**Finding the pressure that gives PbF4 (I4/mmm) the volume per atom I want**

The question is at which pressure the volume per atom of PbF4 (I4/mmm) reaches 12.830 Å³, within 0.100 Å³, and vdW-DF-cx calculations in SIESTA are used to find it. We can run the calculation at 0, 2, 4 and 8 GPa and at no other setting.

Starting at 0 GPa, the calculation yields 15.456 Å³. The value so far is too high, and since pressure lowers the volume per atom, the next setting to try is 2 GPa, which gives 14.371 Å³.

Drawing a straight line through the two most recent points puts the target near 4.8 GPa, so the next run is at 4 GPa, the closest setting available, and it yields 13.698 Å³. A straight line through the last two runs reaches the target at about 6.6 GPa. The nearest available setting is 8 GPa, which gives 12.874 Å³. That is within the tolerance of the target, so the search stops here.

The table below lists every run from the steps above, in the order they were carried out.

| pressure (GPa) | volume per atom (Å³) |
|---|---|
| 0 | 15.456 |
| 2 | 14.371 |
| 4 | 13.698 |
| 8 | 12.874 |